This search runs through 13 crystals of space group P3m1 that contain copper one at a time, calculating the elastic constant C12 with PBEsol in the unnamed code, until one gives 122.43 GPa within 4.00 GPa. Previous calculations provide the following formation energy for the candidates.

```
candidate,formation energy (eV/atom)
CoNiCu,0.06
LiCuIBr,-0.93
TiCuAg2,0.08
ZnCuS2,-0.49
AlCuIrRu,-0.07
GaNiCu,-0.06
Al2CuRh,-0.20
CuAuPdSn2,-0.23
AlCuPt2,-0.32
Al3CuPt,-0.60
CuAg2Ru,0.29
In2CuAg,0.15
CuAgIrRu,0.18
```

Among crystals of space group P3m1 that contain copper, a higher formation energy has mostly gone with a higher elastic constant C12 in earlier results. The search uses this as a guide. For CoNiCu, the first candidate, the elastic constant C12 is 148.91 GPa. Above target, so the next candidate is Al2CuRh, with a lower formation energy of −0.20 eV/atom. It gives 93.54 GPa. The last two results define a straight line that reaches the target at a formation energy of about −0.06 eV/atom. The next candidate, GaNiCu (−0.06 eV/atom), gives 121.75 GPa. The crystal meets the criterion, so no further candidate is needed. Total: three runs.